Finding the strain along [001] under uniaxial stress that gives Sr2RuSnO6 (I4/m) the transverse strain I want

Which strain along [001] under uniaxial stress brings the transverse strain of Sr2RuSnO6 (I4/m) to -0.3 %, within 0.1 %, can be answered with SevenNet-0 calculations in SevenNet, and that is what was done here. Runs are only possible at -1.6, -0.8, +0.8 and +1.6 %, so the answer has to come from one of those settings.

A first calculation at +1.6 % comes out at -0.6 %.

The value so far is too low, and since a crystal that is stretched in one direction usually shrinks across it, the next setting to try is -0.8 %, which gives 0.3 %.

From a straight line through the last two runs, the target should be met at around +0.80 %. The closest setting is +0.8 %, and it gives -0.3 %.

That falls within the tolerance, so no further runs are needed.